Candidates among crystals that contain molybdenum with a prescribed minimum optical phonon frequency

Which of 12 crystals that contain molybdenum has a minimum optical phonon frequency of 514.7 cm⁻¹, within 10.0 cm⁻¹? The minimum optical phonon frequency is calculated for one candidate at a time, with LDA in SIESTA 5.4.2.

Values of the bulk modulus from earlier calculations are given below for all candidates.

```
candidate   structure  bulk modulus (GPa)
WMo3Te8          Pmm2                  53
ReMoO6         P4/mmm                 257
TiNbMo2          C2/m                 222
MoS2              R3m                  67
HfMoS4          P-6m2                  60
WMoTe2Se2       P-6m2                  57
AgMo3      Cu3Au type                 261
MoN           WC type                 395
MoSiC2          P-4m2                 223
MoTeS             R3m                  66
ZrMoN2          P-3m1                 316
ZrMoCN            R3m                 310
```

Earlier results for crystals that contain molybdenum show that those with a higher bulk modulus mostly have a higher minimum optical phonon frequency. This was used to guide the choice of candidates.

The calculation for the first candidate, TiNbMo2, yields 174.2 cm⁻¹. A crystal with a higher bulk modulus is required, as the last value is too low. MoN, whose bulk modulus is 395 GPa, yields 520.9 cm⁻¹. The target 514.7 cm⁻¹ is thereby met, so this crystal was taken as the one looked for.